Candidates: 11 crystals that contain fluorine. Target minimum direct gap: 1.54 eV, within 0.20 eV. Method: PBEsol in VASP, one candidate at a time. The table lists the formation energy for each candidate. The values come from earlier calculations.

```
candidate	structure	formation energy (eV/atom)
RbKAl2F8	Cmmm	-3.381
HfTiN2F2	P-4m2	-2.202
NaInGeF6	F-43m	-2.418
BaGaBO3F2	P6_3/m	-2.872
BaSrNF	R3m	-1.850
NbGaF8	Cmmm	-2.823
RbSrCO3F	P-6m2	-2.493
La2Lu2N3F3	Pm	-2.536
BaSiF6	R-3m	-3.583
TlAsF6	R-3	-2.146
Rb2MgF4	I4/mmm	-3.134
```

Among crystals that contain fluorine, a higher formation energy mostly goes with a smaller minimum direct gap. Earlier results show this. The choice of candidate follows it.

First up: NbGaF8, with a calculated minimum direct gap of 3.50 eV.

That is too high. The next candidate has a higher formation energy: HfTiN2F2, at -2.202 eV/atom. It gives 2.40 eV.

Too high. BaSrNF, with a higher formation energy of -1.850 eV/atom, comes next. It yields 1.51 eV.

This is the crystal that was looked for. The search took three runs.